A search by effective hole mass among crystals of space group P3m1

Target: an effective hole mass of 0.330 mₑ, within 0.010 mₑ. Candidates: 10 crystals of space group P3m1. Method: PBE in GPAW 26.7.0, one calculation at a time. Structures: relaxed first with r2SCAN, a separate method. Each candidate has a known minimum direct gap from earlier work. The values are these:

```
candidate    minimum direct gap (eV)
AlIn2AsP2                      0.654
AlGa2AsP2                      1.359
MgBeCd2S4                      1.730
ZnPb2Te2Se                     0.898
MgCd2HgS4                      0.802
HfSi2C3                        0.579
TiSi2C3                        0.672
Si3Ge                          0.766
Cd6SeS5                        0.801
ZrHfTiPb3O9                    2.844
```

Earlier results for crystals of space group P3m1 show a trend. Those with a larger minimum direct gap mostly have a larger effective hole mass. This guides the choice.

TiSi2C3 is calculated first. It gives 0.507 mₑ. The last result is too high. So a crystal with a smaller minimum direct gap is next: HfSi2C3, with 0.579 eV. It gives 0.325 mₑ. The result is within the tolerance. The search ends with this crystal.